To find which of 12 crystals of two elements reached a formation energy of -0.742 eV/atom, within 0.030 eV/atom, candidates were calculated singly with PBEsol in the unnamed plane-wave code.

For each candidate, the mean nearest-neighbour distance was known from previous calculations. These values are collected in the following table.

| candidate | structure | mean nearest-neighbour distance (Å) |
|---|---|---|
| PtSi | Pnma | 2.42 |
| Hf2Mo | I4/mmm | 2.82 |
| Pd2Pt7 | P-31m | 2.75 |
| ThBi | R-3m | 3.36 |
| AgPd | R-3m | 2.79 |
| GeSn3 | I-42d | 2.87 |
| GaP | zinc blende | 2.35 |
| IrO2 | rutile | 1.95 |
| InSn | NiAs type | 3.06 |
| ZnSe | NiAs type | 2.64 |
| AlAs | NiAs type | 2.62 |
| PtBi | NiAs type | 2.81 |

Among crystals of two elements, a larger mean nearest-neighbour distance had mostly gone together with a higher formation energy in earlier results. The search made use of this.

GeSn3 was calculated first. Its formation energy came to 0.032 eV/atom. With the result too high, the next pick was IrO2, whose mean nearest-neighbour distance was smaller at 1.95 Å. It gave -0.884 eV/atom. Since the value was below the target, PtSi was tried next, with a larger mean nearest-neighbour distance of 2.42 Å. The result was -0.734 eV/atom. This crystal met the target, and the search ended there.